Problem: for TaAlCu (Amm2), which pressure brings the volume per atom to 14.21 Å³ within 0.02 Å³? Each trial is an r2SCAN calculation in the unnamed code. Runs are possible only at 0, 2, 4 and 6 GPa.

A first run at 0 GPa yields 14.35 Å³.

The value is too high. We know that pressure lowers the volume per atom, so 4 GPa is the setting to try, and it yields 14.05 Å³.

A straight line through the last two runs reaches the target at about 1.9 GPa. The nearest available setting is 2 GPa, which gives 14.20 Å³.

This matches 14.21 Å³ within the tolerance, which ends the search.

All runs described above appear in the table below, in the sequence in which they were carried out.

| pressure (GPa) | volume per atom (Å³) |
|---|---|
| 0 | 14.35 |
| 4 | 14.05 |
| 2 | 14.20 |